This memo tracks a search through 10 crystals of space group Pm that contain nitrogen for a band gap of 2.060 eV, within 0.080 eV. Each candidate is run separately with LDA in SIESTA.

Here is the mean nearest-neighbour distance of each candidate, taken from earlier calculations:

| candidate | mean nearest-neighbour distance (Å) |
|---|---|
| Ba3SrBr2N2 | 2.83 |
| Al3Ga2InN6 | 1.90 |
| GaInAsN | 2.15 |
| Si3Sn3N8 | 1.82 |
| Sc4AlInN6 | 2.17 |
| Al2GaIn5N8 | 1.97 |
| Si3GeSn2N8 | 1.79 |
| Sc2ZnSnN4 | 2.04 |
| HfTiMo2N2 | 2.09 |
| ZnAl2SnN4 | 1.91 |

Within crystals of space group Pm that contain nitrogen, the band gap is mostly smaller when the mean nearest-neighbour distance is larger, based on earlier results. We lean on that here.

1. The first candidate is GaInAsN, and its band gap comes out at 0.000 eV.
2. We fell short, so the next pick has a smaller mean nearest-neighbour distance. That is Si3Sn3N8, with 1.82 Å, giving 1.445 eV.
3. The result is below target, so a smaller mean nearest-neighbour distance is called for. Si3GeSn2N8 has 1.79 Å and comes out at 2.093 eV.

This crystal fits the requirement, which wraps up the search after three runs.